To establish the share of Tc replaced by Co that gives Tc (fcc) a lattice parameter a of 3.675 Å, within 0.020 Å, a series of PBE calculations is run in VASP 6.6.1. Calculations are available only at 0, 25, 50, 75 and 100 %.

Starting at 75 %, the calculation gives 3.567 Å. This is below the target. As a single run does not show which direction to take, a second run is made at 50 %. It gives 3.668 Å. This is within the tolerance of the target, and the search ends here.